Search among point defects in crystals that contain oxygen for a specified change in volume per atom

Which of 8 point defects in crystals that contain oxygen has a change in volume per atom of 16.18 %, within 0.50 %? The change in volume per atom is calculated with HSE06 in VASP, one candidate at a time. The distance to the site's neighbours of each candidate is known from earlier calculations and is listed in the following table.

```
candidate  crystal structure                      defect  mean distance to neighbours (Å)
YGaO3                 P6_3cm  Cd-doped, cell of 30 atoms                           2.1794
SnO2                  rutile                    12.5% Se                           2.4856
Sr2TaAlO6              Fm-3m                     16.7% S                           2.5438
Ta2O5                   Cmmm                      25% Bi                           2.0594
Li3PO4                Pmn2_1  Br-doped, cell of 32 atoms                           2.2598
Al2O3                   R-3c  Cu-doped, cell of 40 atoms                           1.9663
HfO2                P4_2/nmc  Ce-doped, cell of 24 atoms                           2.2377
SrCu2O2             I4_1/amd                      25% Cd                           2.2780
```

For point defects in crystals that contain oxygen, a larger change in volume per atom has mostly been found together with a larger distance to the site's neighbours in earlier results, and candidates are chosen on this basis.

Starting with Sr2TaAlO6 with 16.7% S, the result is 29.52 %. Too high a value calls for a smaller distance to the site's neighbours, and SrCu2O2 with 25% Cd, with 2.2780 Å, is calculated next, yielding 15.91 %. The search is ended here, since this crystal is the one sought. It was found after two runs.